# Co3NiSi8 (Cmmm): the pressure required for a given volume per atom

Calculations with PET-MAD-S 1.6 in UPET were used to find the pressure at which Co3NiSi8 (Cmmm) has a volume per atom of 12.273 Å³, within 0.050 Å³. Only 0, 4, 8 and 16 GPa are available as settings for these runs.

The first run, at 0 GPa, gave 12.546 Å³. So far the value is too high. The next setting, 4 GPa, was picked on the side indicated by the fact that pressure lowers the volume per atom, and it gave 12.255 Å³. That meets the target: at 4 GPa, a value of 12.255 Å³ was obtained, after two runs in total. Exactly 12.273 Å³ would be obtained at about 3.75 GPa, as estimated by interpolation between the runs.